Formation energy among crystals that contain zinc

Target: a formation energy of -0.51 eV/atom, within 0.09 eV/atom. Candidates: 14 crystals that contain zinc. Method: AM05 in SIESTA 5.4.2, one calculation at a time. From earlier calculations, the volume per atom is known for every candidate. It is listed below.

```
candidate     structure  volume per atom (Å³)
Zn3CdO4            P3m1                 12.74
MgZnO2             R-3m                  9.61
ZnPbTe2            R-3m                 28.29
VZn3         Cu3Au type                 13.12
Mg3ZnO4          P4/mmm                  9.60
V2ZnCdO7             C2                 13.12
ZnCd3Te4           Cmmm                 26.01
LaZnSn             Ima2                 25.02
ZnCdCu2O4        P4/mmm                 10.40
MgZn3Te2SeS          Pm                 26.08
Mg2ZnS3           P-3m1                 17.12
MgZn4O5           I-4m2                 11.93
Zn3AsP             Cmme                 19.07
MgZnSiO4           Imma                  9.62
```

For crystals that contain zinc, a larger volume per atom mostly goes with a higher formation energy. We use this to pick the next candidate.

For MgZnO2, the first candidate, the calculation gives -2.06 eV/atom. Too low. Next comes a crystal with a larger volume per atom, LaZnSn (25.02 Å³). Result: -0.50 eV/atom. The tolerance is met, so this is the crystal we wanted.